# The formation energy of crystals of space group Cm: finding a match to a target

Among 8 crystals of space group Cm, one with a formation energy of -2.09 eV/atom, within 0.02 eV/atom, is sought. Candidates are calculated one at a time with SevenNet-l3i5 in SevenNet.

Earlier calculations give the volume per atom of each candidate:

```
candidate       volume per atom (Å³)
Ni2Pt7Ir                       14.74
Al3Ga3As5P                     23.14
Cr5Te3S5                       19.69
AlGaIn4N6                      14.31
YGa2InO6                       12.80
CoNiPt2Ir4Si8                  14.18
Al3GaIn2Sb3As3                 28.48
Al2GaCd3Bi3Te3                 34.97
```

The choice is guided by earlier results for crystals of space group Cm: where the volume per atom is larger, the formation energy is mostly higher as well. The search starts with AlGaIn4N6: -0.25 eV/atom. The value is too high, so YGa2InO6 is tried next for its smaller volume per atom of 12.80 Å³. It gives -2.10 eV/atom. That meets the target of -2.09 eV/atom, and the search stops after two runs.